We want the pressure that brings the density of Zr2Fe2AsI (R3m) to 8.424 g/cm³, allowing 0.020 g/cm³ either way. Calculations with MACE-MPA-0 in MACE 0.3.16 settle this. The settings we can compute are limited to 0, 2.5, 5 and 10 GPa.

At 2.5 GPa, the first run gives 8.106 g/cm³. With the value too low at this point, the physics helps: pressure raises the density. Following that, the next setting is 5 GPa, which gave 8.226 g/cm³. Following a straight line through the last two runs, the target falls at about 9.1 GPa. So the next run is at 10 GPa, the nearest available setting, giving 8.432 g/cm³. With that, the result is within the tolerance and the search is done.

To keep things easy to follow, all runs are collected below in the order they were done.

```
pressure (GPa)  density (g/cm³)
2.5                       8.106
5                         8.226
10                        8.432
```